# Finding the biaxial strain in the (10-10) plane that gives LuOs3B2 (P6/mmm) its target in-plane stress

At which biaxial strain in the (10-10) plane does the in-plane stress of LuOs3B2 (P6/mmm) hit 6.8 GPa, within 0.7 GPa? We find out by running PBE calculations in CP2K. We can run the calculations at -1.6, -0.8, +0.8 and +1.6 % and at no other settings.

Our first run is at −1.6 %. It comes out at −7.3 GPa. So far the result is too low. We know that more stretching needs more tensile stress, so that points to +0.8 % as the next setting. It gives 3.3 GPa. From the last two runs, a linear estimate lands at about +1.59 %. The closest setting we can use is +1.6 %. Result: 6.4 GPa. That is inside the tolerance, so the search stops here after three runs.

Here is the full list of runs described above, in order:

<table>
<tr><th>strain (%)</th><th>in-plane stress (GPa)</th></tr>
<tr><td>−1.6</td><td>−7.3</td></tr>
<tr><td>0.8</td><td>3.3</td></tr>
<tr><td>1.6</td><td>6.4</td></tr>
</table>